Finding a crystal with a chosen bulk modulus among crystals of space group C222 that contain silicon

The aim is to find, among 11 crystals of space group C222 that contain silicon, one whose bulk modulus comes to 177 GPa, within 2 GPa. I ran PET-OMat-S in UPET for one candidate at a time. For reference, this table shows the volume per atom of each candidate from earlier calculations.

| candidate | volume per atom (Å³) |
|---|---|
| Hf3TaSi8 | 15.8 |
| Hf3TiSi8 | 15.8 |
| Hf3NbSi8 | 15.8 |
| Zr2CrSi6 | 15.1 |
| Ta2NbSi6 | 14.7 |
| Zr3TiSi4Ge4 | 17.0 |
| ZrTa2Si6 | 15.3 |
| Zr2TiTaSi8 | 15.6 |
| Nb3Si4As2 | 15.5 |
| Hf3VSi8 | 15.4 |
| Ta3Si4Ge2 | 15.3 |

The choice of candidates follows earlier results for crystals of space group C222 that contain silicon: there, those whose volume per atom is larger mostly have a bulk modulus that is lower.

1. I calculated Zr3TiSi4Ge4 first. The result was 116 GPa.
2. That is too low, so I moved to a crystal with a smaller volume per atom: Zr2CrSi6, at 15.1 Å³. It gave 131 GPa.
3. To bring the value up, I turned to a crystal with a smaller volume per atom. That was Ta2NbSi6, at 14.7 Å³, which gave 178 GPa.

The value is close enough to 177 GPa, so this crystal is the one I wanted, found after three runs.